For SiGe (zinc blende), the longitudinal speed of sound should reach 7.01 km/s, give or take 0.20 km/s. The setting varied is the share of Ge replaced by C, and each run uses PET-OMat-S in UPET. Runs are available only at the following settings: 0, 25, 50, 75 and 100 %.

A first run at 75 % yields 9.27 km/s. That is too high. One run does not show which way to go, so a second run follows at 25 %. It gives 6.41 km/s. The target lies between the results at 25 % and 75 %, so the next run is at 50 %, between the two. It gives 6.93 km/s. That falls within the tolerance, which completes the search in three runs.